Among 11 crystals of four elements, I searched for a volume per atom of 12.8 Å³ within 0.3 Å³, running PBE in VASP 6.6.1 for one candidate at a time.

Mean atomic mass is available for all candidates beforehand:

| candidate | structure | mean atomic mass (u) |
|---|---|---|
| PdPt2Mo3Si3 | P3m1 | 96.52 |
| YGa2InN4 | Cm | 49.90 |
| ZrTi2GeO8 | P2 | 32.30 |
| Ca3V6AlCu2 | C2/m | 48.33 |
| TiNbCoRu | P4mm | 75.19 |
| HfTiNb2N4 | P2/m | 58.52 |
| Ni2Ru2SiGe | P3m1 | 70.04 |
| VGa4Co8Ni3 | R-3m | 61.09 |
| Li8GePbO8 | Amm2 | 25.74 |
| GaIn2SbN4 | Cm | 59.64 |
| NaLaTi2Se6 | Amm2 | 73.15 |

Among crystals of four elements, a higher mean atomic mass has mostly gone with a larger volume per atom in earlier results, so the search uses that.

The calculated volume per atom of TiNbCoRu, the first candidate, is 14.6 Å³. Since the value is too high, a lower mean atomic mass is needed. Ni2Ru2SiGe, with 70.04 u, gives 12.6 Å³. This crystal meets the target within the tolerance. Total: two runs.